Here the goal is a cohesive energy of 4.381 eV/atom, to within 0.040 eV/atom, and the candidates are 10 crystals that contain nitrogen. Using RPA@HF in VASP 6.6.1, we calculate them one at a time. For the geometry, an earlier relaxation with HSE06+D3 was used. Here is the known mean atomic mass for each candidate:

| candidate | mean atomic mass (u) |
|---|---|
| H4CSN2 (P-42_1m) | 9.51 |
| CuCN (P6mm) | 29.85 |
| CuCN (R3m) | 29.85 |
| H4CN2O (P-42_1m) | 7.51 |
| PNF2 (Cmc2_1) | 20.74 |
| AsPN2F4 (Cm) | 26.24 |
| AgCN (R3m) | 44.63 |
| AgCN (P6mm) | 44.63 |
| AuCN (P6mm) | 74.33 |
| AuCN (R3m) | 74.33 |

Earlier results for crystals that contain nitrogen offer a useful guide: those with a higher mean atomic mass mostly have a higher cohesive energy as well. We start with H4CN2O, which comes out at 3.864 eV/atom. Since the value falls short, we look for a higher mean atomic mass and choose AgCN (P6mm), with 44.63 u. Its result is 4.154 eV/atom. That falls short of the target, which points to a higher mean atomic mass. The choice is AuCN (P6mm), with a mean atomic mass of 74.33 u, and it comes out at 4.390 eV/atom. This is the crystal we were looking for.